This memo sets out a search for the thickness of a film with (10-10) faces giving CdS (wurtzite) a band gap of 1.342 eV within 0.030 eV, using PBE calculations in GPAW. The settings that can be calculated are 3.6, 7.3, 10.9 and 14.6 Å. Values in between cannot be run.

The first run, at 3.6 Å, gives 1.957 eV. Because the first setting was at the edge of the range and its value was too high, the remaining settings all lie in one direction. 10.9 Å follows and returns 1.441 eV. The change was in the right direction but insufficient, so we went on to 14.6 Å, which gives 1.348 eV. The value falls within tolerance, which concludes the search after three runs.